**Search over shear strain between [001] and [010] for a prescribed mean nearest-neighbour distance of HfTi2Nb3C5N (Cm)**

At which shear strain between [001] and [010] does the mean nearest-neighbour distance of HfTi2Nb3C5N (Cm) come to 2.159 Å within 0.002 Å? This was determined from a series of PBE calculations performed with CP2K. Runs are available at 0, +2.25, +4.5 and +6.75 % and at no other settings.

We began at +2.25 %, which yields 2.174 Å. The value exceeds the target. To establish the direction of change, we ran a second calculation at +4.5 %, which yields 2.160 Å. With the target of 2.159 Å now matched within the tolerance, the search ends after two runs.